We want the biaxial strain in the (001) plane at which Hf3CN2 (P2_1/m) has a volume per atom of 11.518 Å³, to within 0.030 Å³. To find it we run PET-OMAD-S in UPET 0.3.1 at several settings. Calculations can be done at -2, -1, 0, +1 and +2 %, and at no other setting.

The first run, at 0 %, gives 11.661 Å³. The value so far is too high. Since stretching a crystal usually gives it more volume, the next setting to try is -2 %, which gives 11.382 Å³. A straight line through the last two runs reaches the target at about -1.0 %. The nearest setting we can use is -1 %, and it gives 11.517 Å³. That meets the target of 11.518 Å³ within the tolerance, so no further runs are needed.